At what biaxial strain in the (001) plane is the mean nearest-neighbour distance of ZrO2 (P2_1/c) equal to 2.136 Å, within 0.001 Å? We answer with rigid-ion Morse runs in LAMMPS 22 Jul 2025. The available settings are limited to 0, +0.75, +1.5 and +2.25 %.

A first run at +0.75 % yields 2.120 Å. With the value too low and given that stretching a crystal usually moves its atoms apart, the search moves to +1.5 %. Result: 2.128 Å. A linear estimate gives about +2.25 %. The nearest setting that can be run is +2.25 %. It gives 2.136 Å. Close enough to 2.136 Å, within the tolerance. Done.